Which of 10 crystals of space group Cmcm that contain silicon has a maximum zone-centre phonon frequency without LO shift of 350.57 cm⁻¹, within 4.00 cm⁻¹? The maximum zone-centre phonon frequency without LO shift is calculated for one candidate at a time with PET-OMAD-S in UPET.

The volume per atom of each candidate has been calculated before. The table that follows reports these results.

```
candidate  volume per atom (Å³)
ZrSi                      17.28
BaSi                      30.25
CaSi                      23.01
NbSi2                     14.63
Ag2SiO3                   14.20
SrSi                      26.73
TiSi2                     13.91
HfSi2                     15.91
MoSi2                     13.40
YSi                       21.05
```

Among crystals of space group Cmcm that contain silicon, a larger volume per atom has in earlier results mostly gone together with a lower maximum zone-centre phonon frequency without LO shift. The search draws on this tendency.

We begin with MoSi2, which gives 370.15 cm⁻¹. The result exceeds the target. We therefore turn to TiSi2, whose volume per atom of 13.91 Å³ is larger. Its value is 458.07 cm⁻¹. The result for TiSi2 moved away from the target, against the rule of thumb. The volume per atom is evidently not all that counts. The search continues. The next candidate, ZrSi, has a larger volume per atom of 17.28 Å³, since the last result was too high. It gives 393.50 cm⁻¹. A straight line through the last two results puts the target at a volume per atom of about 19.52 Å³. Among the remaining candidates, YSi comes nearest with 21.05 Å³, and it gives 350.34 cm⁻¹. The result falls within the tolerance around the target. This crystal is therefore the one looked for, found after four runs.